Search among crystals that contain oxygen for a given effective hole mass

We search 8 crystals that contain oxygen for an effective hole mass of 2.1 mₑ, within 0.1 mₑ. One candidate is calculated at a time, with r2SCAN in GPAW 26.7.0. Structure relaxation was done with r2SCAN+D3(BJ) prior to the calculations listed here.

The table lists the band gap of each candidate from earlier calculations.

| candidate | structure | band gap (eV) |
|---|---|---|
| Ag2C2SN2O | Pm | 2.25 |
| AgCNO | P2_1/m | 3.37 |
| SO2 | Aea2 | 2.85 |
| CuSiH12N2O6 | P-1 | 1.56 |
| CuGeH12N2O6 | P-1 | 1.63 |
| PbO | P4/nmm | 1.54 |
| PtO2 | CdI2 type | 1.61 |
| BaO | P4/nmm | 3.92 |

In earlier results for crystals that contain oxygen, the band gap and the effective hole mass mostly move in opposite directions. A larger band gap points to a smaller effective hole mass. This guides the search.

First we calculate PbO. The effective hole mass is 2.7 mₑ. This is too high. So a crystal with a larger band gap is next: Ag2C2SN2O, with 2.25 eV. It gives 0.8 mₑ. Linear estimate: a band gap of about 1.76 eV. Nearest remaining candidate: CuGeH12N2O6 (1.63 eV). Result: 2.1 mₑ. This crystal meets the target of 2.1 mₑ. The search ends here.